The task is to find the biaxial strain in its plane that gives ZrSnSe2S2 (single layer) a mean nearest-neighbour distance of 2.612 Å within 0.001 Å. Each run is a SevenNet-0 calculation in SevenNet. Runs are restricted to the following settings: -1, -0.5, 0, +0.5 and +1 %.

Starting at -0.5 %, the result is 2.615 Å.

So far the value is too high. The next setting follows from the fact that stretching a crystal usually moves its atoms apart, which points to -1 %. Its result is 2.612 Å. That result is within the tolerance of the target, which ends the search.